Suppose we want the density of TaAgO3 (cubic perovskite) to be 8.40 g/cm³, within 0.03 g/cm³. At which biaxial strain in the (001) plane does this happen? We find out through calculations with PBEsol, run in GPAW. Only 0, +1.5, +3 and +4.5 % are available as settings for the runs, and any answer must be chosen from among them.

The first run is made at 0 % and gives a value of 9.02 g/cm³. Because the current value is too high, we need to push it the other way. Here a basic physical fact helps: stretching a crystal usually lowers its density. Following it, we choose +3 % and obtain 8.61 g/cm³. A linear estimate from the last two runs points to roughly +4.5 %. The nearest setting we can use is +4.5 %, which gives 8.41 g/cm³. This is close enough to 8.40 g/cm³ to count as a match, so no further runs are needed. In total we made three runs.